We want to find the biaxial strain in the (010) plane at which Ti3GeO8 (Cmmm) has a minimum direct gap of 1.40 eV, to within 0.01 eV. The calculations use optB88-vdW in VASP. For the structures, we relied on a prior relaxation with PBE. Only the settings -2.4, -1.2, 0, +1.2 and +2.4 % can actually be computed here.

Starting at 0 %, we obtain 1.47 eV.
That is too high, and one run cannot tell us which way to go, so we try +1.2 % next. It gives 1.40 eV.
This lands close enough to 1.40 eV, and we stop.